To establish the biaxial strain in the (0001) plane that gives Li14P2N6O3 (P-3) a volume per atom of 8.462 Å³ (tolerance 0.030 Å³), a series of PBEsol calculations was performed with VASP. Runs are available at -2.4, -1.2, 0, +1.2 and +2.4 % and at no other settings.

The first calculation, at 0 %, gave 8.776 Å³. The value obtained so far was too high. Since stretching a crystal usually gives it more volume, the next run used -2.4 %, which gave 8.471 Å³. With this value inside the tolerance, the search was concluded.